The aim is to find a crystal among 10 crystals that contain arsenic whose elastic constant C12 is 46.2 GPa, accurate to 1.0 GPa. Candidates are run one at a time with WC in SIESTA 5.4.2.

Earlier calculations give the following mean nearest-neighbour distances for the candidates.

```
candidate	structure	mean nearest-neighbour distance (Å)
Al2SbAs	P3m1	2.53
ZnSiAs2	I-42d	2.40
Na4HgAs2	R-3m	2.78
Ca3AsN	Pm-3m	2.55
B2SbAs	P3m1	2.14
CuAsS2	P3m1	2.32
MgGeAs2	I-42d	2.51
In2AsP	P3m1	2.58
Al2AsP	R3m	2.41
Ga2SbAs	P3m1	2.53
```

The choice is guided by earlier results for crystals that contain arsenic, in which candidates with a larger mean nearest-neighbour distance mostly have a lower elastic constant C12.

The first candidate is ZnSiAs2, and its elastic constant C12 comes out as 63.8 GPa. The result is too high. Choosing a larger mean nearest-neighbour distance, we take In2AsP, whose mean nearest-neighbour distance is 2.58 Å, and get 45.8 GPa. That matches the target of 46.2 GPa, and the search stops after two runs.